The aim is to identify, among 13 crystals that contain cadmium, one with a band gap of 1.00 eV within 0.10 eV, and to this end the candidates are calculated one at a time with PBEsol in the unnamed plane-wave code. Already known for each candidate is the mean atomic mass, which the following table lists.

| candidate | structure | mean atomic mass (u) |
|---|---|---|
| CdSe | R3m | 96 |
| NaCdI3 | cubic perovskite | 103 |
| CdIn2O4 | Fd-3m | 58 |
| SrCd | CsCl type | 100 |
| CdS | R-3m | 72 |
| CdAl2O4 | spinel | 33 |
| RbCdF3 | Pm-3m | 51 |
| CaCd2Sb2 | P-3m1 | 102 |
| CdS | wurtzite | 72 |
| CdIn2Se4 | P-42m | 94 |
| CdGeAs2 | I-42d | 84 |
| Zn2Be7CdSe5O5 | P1 | 39 |
| Cd3As2 | Pn-3m | 97 |

Earlier results for crystals that contain cadmium show that those with a higher mean atomic mass mostly have a smaller band gap, and this trend guides the choice of candidates.

The first crystal calculated is CdSe, which gives 0.45 eV.

Since this is too low, a crystal with a lower mean atomic mass is taken next: CdGeAs2, with a mean atomic mass of 84 u, which gives 0.13 eV.

The result for CdGeAs2 moved away from the target, contrary to the rule of thumb, which shows that the mean atomic mass is not all that counts. The search nevertheless continues. With the value too low, the next choice is CdIn2O4, which has a lower mean atomic mass of 58 u and gives 0.98 eV.

The search therefore ends with this crystal, which matches the target of 1.00 eV after three runs.